Which biaxial strain in the (001) plane brings the maximum zone-centre phonon frequency without LO shift of CaHBr (P4/nmm) to 1035 cm⁻¹? We accept anything within 2 cm⁻¹. To find out, we run r2SCAN+D3(BJ) in the unnamed plane-wave code. The catch is that runs exist for -1, 0, +1 and +2 % and for nothing in between.

First try: 0 %. That gives 1049 cm⁻¹. That is too high. One run does not tell us which way to go, so we try +1 %. It gives 1036 cm⁻¹. This is close enough to 1035 cm⁻¹. We are done, after two runs.